This search concerns Zn3CdO4 (P3m1): which biaxial strain in the (0001) plane gives a mean nearest-neighbour distance of 1.9887 Å, within 0.0007 Å? Each run is a PBEsol calculation in Quantum ESPRESSO 7.5. We can only run the calculations at -1.5, -0.75, 0, +0.75 and +1.5 %.

The search opens with a run at 0 %, which gives 1.9850 Å.

The value so far is too low. Since stretching a crystal usually moves its atoms apart, we move to +0.75 %, which gives 1.9889 Å.

That result is close enough to the target of 1.9887 Å, and we stop after two runs.